**Mean nearest-neighbour distance of MgZnW2O8 (P2) as a function of pressure**

For MgZnW2O8 (P2), the pressure is sought that gives a mean nearest-neighbour distance of 1.871 Å, with a tolerance of 0.001 Å. All runs use PBE in VASP 6.6.1. The available settings are limited to 0, 4, 8 and 12 GPa, and each run uses one of these.

Run 1, at 0 GPa, gives 1.893 Å. The current result is too high. It is known that pressure usually brings the atoms closer together, so the search moves to 8 GPa, where the value is 1.878 Å.

A straight line through the last two runs reaches the target at about 11.7 GPa. The nearest available setting is 12 GPa, which gives 1.871 Å. That lies within the tolerance, and no further runs are needed.